Among 12 crystals that contain rubidium, one is to be found whose transverse speed of sound equals 1.503 km/s within a tolerance of 0.080 km/s. The candidates are calculated one after another, with PBEsol in VASP. The table below lists the mean nearest-neighbour distance of the candidates, taken from earlier calculations.

```
candidate,structure,mean nearest-neighbour distance (Å)
Rb2WCl6,Fm-3m,2.6099
CsRbZrI6,F-43m,3.1160
Rb3BrO,Pm-3m,2.9515
RbTlBr4,P2_1/c,2.8333
Rb2Zr2O5,P4/mmm,2.2306
RbKPtCl6,F-43m,2.5732
RbScS2,R-3m,2.7561
RbAg3Br4,Pm-3m,2.9828
RbLiTa2O6,Fm-3m,2.1561
RbClO3,R3m,1.8065
Rb2MgF4,I4/mmm,2.2426
RbCaF3,cubic perovskite,2.4046
```

For crystals that contain rubidium, earlier results indicate that the transverse speed of sound is mostly lower where the mean nearest-neighbour distance is larger. This trend is used in choosing the next candidate.

The search is begun with Rb2MgF4, for which 2.384 km/s is obtained.

Since the result exceeds the target, the next candidate should have a larger mean nearest-neighbour distance. RbKPtCl6 is chosen (2.5732 Å), and 1.480 km/s is obtained.

The search is concluded here, as this crystal gives the required value.